Biaxial strain in the (001) plane as a route to a target in-plane stress in Co (fcc)

At which biaxial strain in the (001) plane does the in-plane stress of Co (fcc) reach 4.5 GPa, within 0.6 GPa? Calculations with EAM in LAMMPS 22 Jul 2025 answer this. Runs can only be done at -2.4, -1.2, +1.2 and +2.4 %.

The first setting is −2.4 %, and it gives −7.3 GPa.
So far the result is too low. It is known that more stretching needs more tensile stress. This points to −1.2 % as the next setting, which gives −3.3 GPa.
A straight line through the last two runs reaches the target at about +1.1 %. The nearest available setting is +1.2 %, which gives 2.7 GPa.
A straight line through the last two points crosses the target at about +1.9 %. Of the available settings, +2.4 % is nearest. It gives 4.7 GPa.
That meets the target within the tolerance, so the search finishes with four runs.